Among 12 films with (010) faces, we seek one with an ionisation energy of 5.177 eV ± 0.100 eV, computing candidates in turn with PBEsol using the unnamed plane-wave code. Earlier calculations give the band gap of each candidate:

```json
[
  {"candidate": "MgVO3(010)", "crystal structure": "Cmcm", "film": "5.1 Å", "band gap (eV)": 0.75},
  {"candidate": "ZrHfO4(010)", "crystal structure": "Pmmn", "film": "3.6 Å", "band gap (eV)": 3.66},
  {"candidate": "Si5Ge3C2(010)", "crystal structure": "Cm", "film": "3.5 Å", "band gap (eV)": 0.59},
  {"candidate": "Ba2SrS3(010)", "crystal structure": "Immm", "film": "9.3 Å", "band gap (eV)": 2.11},
  {"candidate": "K2BiSbTe4(010)", "crystal structure": "C2/m", "film": "8.9 Å", "band gap (eV)": 1.20},
  {"candidate": "NbAlO4(010)", "crystal structure": "Pnc2", "film": "4.6 Å", "band gap (eV)": 3.91},
  {"candidate": "Ga3AlN4(010)", "crystal structure": "Cm", "film": "7.9 Å", "band gap (eV)": 1.94},
  {"candidate": "ScIn2Cu3O6(010)", "crystal structure": "C2/m", "film": "14.8 Å", "band gap (eV)": 0.69},
  {"candidate": "AlIn4Sb5(010)", "crystal structure": "Cm", "film": "4.6 Å", "band gap (eV)": 1.12},
  {"candidate": "Ag2SiSe3(010)", "crystal structure": "Cmc2_1", "film": "10.8 Å", "band gap (eV)": 0.96},
  {"candidate": "Sr2MgSb2(010)", "crystal structure": "Cmc2_1", "film": "8.8 Å", "band gap (eV)": 0.81},
  {"candidate": "YScN2(010)", "crystal structure": "C2/m", "film": "6.6 Å", "band gap (eV)": 0.89}
]
```

Among films with (010) faces, a larger band gap has mostly gone with a higher ionisation energy in earlier results, and this guides the search.

First, NbAlO4(010) is calculated: 8.753 eV. Since the value lies above the target, we turn to K2BiSbTe4(010), whose band gap is smaller at 1.20 eV. It gives 4.396 eV. A linear estimate places the target near a band gap of 1.69 eV. The closest remaining candidate, Ga3AlN4(010) at 1.94 eV, yields 5.823 eV. No untried candidate has a band gap between 1.20 eV and 1.94 eV, the interval implied by the results so far and by the rule guiding the search. The search therefore ends without a match. The closest result is 5.823 eV, for Ga3AlN4(010).